This section searches for the thickness of a hydrogen-capped film with (11-20) faces at which SiGe (P-3m1) has a minimum direct gap of 2.4 eV, within 0.1 eV. The runs use HSEsol in VASP. The geometries come from an earlier relaxation with PBE. The data set covers 5.9, 7.9, 9.9 and 11.9 Å and no intermediate settings.

First, at 9.9 Å: 2.0 eV. This is too low, and one run does not show which way to go, so a second run follows at 11.9 Å. It gives 1.7 eV. The wrong way, then. A run on the opposite side, at 7.9 Å, gives 2.4 eV. Since this lies within the tolerance of the target, no further runs are needed.